LuYAl2O6 (I-42m): finding the right pressure for a target volume per atom

So for LuYAl2O6 (I-42m), we're looking for the pressure where the volume per atom comes out at 9.493 Å³, within 0.040 Å³. The runs are PET-OMat-S, done in UPET 0.3.1. The choices are 0, 5, 10, 15 and 20 GPa. Those are the only settings we can run.

First run: 0 GPa. Result: 10.135 Å³.
So far the value is too high. We know that pressure lowers the volume per atom. So the next setting is 5 GPa. It gives 9.892 Å³.
Put a straight line through those two points. The target sits at roughly 13.2 GPa. We run 15 GPa, the nearest setting, and get 9.487 Å³.
That is inside the tolerance. We end the search after three runs.